## The lattice parameter a of ZnCdSe2 (R3m) as a function of share of Se replaced by Te

This section determines the share of Se replaced by Te at which ZnCdSe2 (R3m) attains a lattice parameter a of 4.3570 Å, within 0.0200 Å, using PET-OMAD-S calculations carried out in UPET. Calculations are available at 0, 25, 50, 75 and 100 % and at no other settings.

The search opens with a run at 100 %, which gives 4.4366 Å.

Too high a value from the first run, made at the end of the available range, leaves only one direction open. The next run therefore uses 50 % and gives 4.2977 Å.

Drawing a straight line through the two latest points, one expects the target at roughly 71 %. At 75 %, the nearest setting available, the calculation gives 4.3668 Å.

The target of 4.3570 Å is thereby met within the tolerance, after three runs in all.

Gathered here, in the order of their execution, are all the runs described in this section.

\begin{tabular}{lr}
\hline
share replaced (\%) & a (Å) \\
\hline
100 & 4.4366 \\
50 & 4.2977 \\
75 & 4.3668 \\
\hline
\end{tabular}